Finding the biaxial strain in the (0001) plane that gives KScO2 (R-3m) a set in-plane stress

We look for the biaxial strain in the (0001) plane that brings the in-plane stress of KScO2 (R-3m) to 3.5 GPa, to within 0.4 GPa, with MACE-MPA-0 calculations run in MACE. Only -1.6, -0.8, +0.8 and +1.6 % are available as settings for the runs.

Starting point: +1.6 %, giving 4.2 GPa. So far the result is too high, and more stretching needs more tensile stress. The search therefore moves to -0.8 % and obtains -2.3 GPa. The next run, at +0.8 %, lies inside the bracket formed by -0.8 % and +1.6 %, which contains the target. It gives 2.2 GPa. The search ends without a match. +0.8 % and +1.6 % are adjacent settings whose results bracket 3.5 GPa, but neither is within the tolerance. Closest: +1.6 %, giving 4.2 GPa. A straight line between the two reaches the target near +1.32 %.